The target is a strain normal to the plane of -0.695 % for Sr3Hf2SnO9 (P-3m1), to within 0.100 %. The setting varied is biaxial strain in the (0001) plane, and each run uses PBEsol in VASP. Calculations are available only at the following settings: -1.6, -0.8, +0.8 and +1.6 %.

A first calculation at +1.6 % returns -1.248 %.

The value so far is too low. Since a crystal that is stretched in a plane usually gets thinner across it, the next setting is -0.8 %, on the side this points to. It gives 0.667 %.

A straight line through the last two runs reaches the target at about +0.91 %. The nearest available setting is +0.8 %, which gives -0.638 %.

That result meets the target of -0.695 % within the tolerance, so no further runs are needed.